### Which strain along [0001] under uniaxial stress brings TeSeO6 (R-3) to the wanted minimum direct gap

The question was at which strain along [0001] under uniaxial stress the minimum direct gap of TeSeO6 (R-3) reaches 1.05 eV, within 0.02 eV. I answered it with PBEsol calculations in VASP. The setup allows runs at -1.2, 0, +1.2 and +2.4 %, but not at any other setting.

First I tried 0 % and got 1.11 eV. Since the value was too high and a single run gives no direction, I tried +2.4 % next and got 0.93 eV. From a linear estimate through the last two runs, the target should be at about +0.8 %. At +1.2 %, the nearest available setting, the result was 1.02 eV. Neither of the adjacent settings 0 % and +1.2 % gets within the tolerance, although 1.05 eV lies between what they give. The best of them is +1.2 %, with 1.02 eV. By linear interpolation the target would be reached at about +0.8 %, which is not one of the available settings.